### Finding the pressure that gives CaF2 (fluorite) a chosen Grüneisen parameter

Using PBEsol in VASP, we look for the pressure that brings the Grüneisen parameter of CaF2 (fluorite) to 1.552, within 0.020. We can run calculations at 0, 4, 8 and 16 GPa and at no other settings.

The search begins with a run at 0 GPa, giving 1.786.

The first run used the setting at one end of the range, and its value came out too high. That leaves only the settings on one side, so 4 GPa is tried next. It gives 1.638.

The linear estimate based on the last two results is about 6.3 GPa, so the next run is at 8 GPa, the nearest available setting. It gives 1.542.

That is close enough to the target of 1.552, and the search stops after three runs.

The runs mentioned on this page are tabulated below in the sequence they were done.

```
pressure (GPa),Grüneisen parameter at 300 K
0,1.786
4,1.638
8,1.542
```